For SiO2 (rutile), which pressure gives a lattice parameter a of 4.114 Å, to within 0.004 Å? Calculations with PBEsol, run in Quantum ESPRESSO 7.5, will tell us. The set of available settings is limited to 0, 4, 8 and 16 GPa.

At 0 GPa, the first calculation gives 4.197 Å.

At this stage the value is too high. We know that pressure usually shortens the lattice parameters, so we move to 4 GPa and obtain 4.174 Å.

A straight line through the last two runs reaches the target at about 14.4 GPa. The nearest available setting is 16 GPa, which gives 4.116 Å.

This is within the tolerance, so the search stops here.